To find which of 11 crystals of three elements reaches a band gap of 1.5 eV to within 0.1 eV, candidates were calculated in turn using PBEsol as implemented in Quantum ESPRESSO 7.5. The mean atomic mass of each candidate is already known and is listed in the following table.

```
candidate  structure  mean atomic mass (u)
MnFeCo2         Imm2                 57.16
AlGa5As6          Cm                 68.76
NaClO4          Cmcm                 20.41
Ta3AlC2     P6_3/mmc                 98.98
Sc6InN7         R-3m                 34.47
ScInN2          Cmmm                 46.95
Na3Ag2F5        R-3m                 37.97
VW2N3            R32                 76.77
LaFeO3          Pnma                 48.55
LiCO2         P2_1/c                 12.74
Mn3Zn4W       P4/mmm                 76.27
```

The choice was guided by earlier results for crystals of three elements, in which a higher mean atomic mass usually accompanied a smaller band gap.

1. For ScInN2, the first crystal calculated, the band gap is 1.2 eV.
2. This is too low, so a crystal with a lower mean atomic mass is taken next: Na3Ag2F5, with a mean atomic mass of 37.97 u. It gives 1.5 eV.

This crystal is therefore the one that was sought, and the search ended there.